Among 10 crystals of space group Pm-3m, the search looks for one with an elastic constant C11 of 282.5 GPa (within 20.0 GPa). Each candidate is calculated separately with PBEsol in GPAW. Previous calculations provide the mean nearest-neighbour distance of each candidate. They are summarised in the table below.

```
candidate  mean nearest-neighbour distance (Å)
TiNb3N4                                  2.168
AlFe3C                                   2.019
Fe3GeC                                   2.008
BaCa3O                                   2.854
Ge4SeS3                                  2.697
Fe3SnC                                   2.056
Ti3AlGe                                  2.503
Y3TlC                                    2.628
Hf4C3N                                   2.295
Sc3SnC                                   2.425
```

Within crystals of space group Pm-3m, previous results show an opposite trend between the two properties: as the mean nearest-neighbour distance increases, the elastic constant C11 mostly decreases. The next candidate is chosen with this in mind. AlFe3C is calculated first, with a result of 461.7 GPa. That is above the target. The next candidate therefore has a larger mean nearest-neighbour distance: Hf4C3N, at 2.295 Å, which gives 578.5 GPa. The result for Hf4C3N moved away from the target, against the rule of thumb. So the mean nearest-neighbour distance is not all that counts, and the search continues. To bring the result down, the search picks a crystal with a larger mean nearest-neighbour distance: Y3TlC (2.628 Å). It gives 186.2 GPa. By a linear estimate from the last two results, the target corresponds to a mean nearest-neighbour distance near 2.546 Å. The closest remaining candidate is Ti3AlGe (2.503 Å), which yields 275.5 GPa. This crystal meets the target of 282.5 GPa, which ends the search.